**Matching a target elastic constant C33 within crystals of space group P-4m2**

8 crystals of space group P-4m2 are candidates. Target elastic constant C33: 465.6 GPa, within 20.0 GPa. Each is calculated in turn with HSE06 in VASP.

The mean nearest-neighbour distance of each candidate is known from earlier calculations.

```json
[
  {"candidate": "B2AsN", "mean nearest-neighbour distance (Å)": 1.77},
  {"candidate": "MgCdS2", "mean nearest-neighbour distance (Å)": 2.48},
  {"candidate": "AlAgTe2", "mean nearest-neighbour distance (Å)": 2.68},
  {"candidate": "B2PN", "mean nearest-neighbour distance (Å)": 1.73},
  {"candidate": "B2SbAs", "mean nearest-neighbour distance (Å)": 2.16},
  {"candidate": "MgCdSe2", "mean nearest-neighbour distance (Å)": 2.60},
  {"candidate": "MgCdTe2", "mean nearest-neighbour distance (Å)": 2.81},
  {"candidate": "B2AsP", "mean nearest-neighbour distance (Å)": 1.99}
]
```

For crystals of space group P-4m2, earlier results link a larger mean nearest-neighbour distance mostly to a lower elastic constant C33, which guides the next choice.

1. Run 1 is B2PN, with elastic constant C33 at 536.5 GPa.
2. To bring the result down, B2AsN was tried, having a larger mean nearest-neighbour distance of 1.77 Å. It gives 456.4 GPa.

This crystal meets the target of 465.6 GPa within tolerance. Search ends.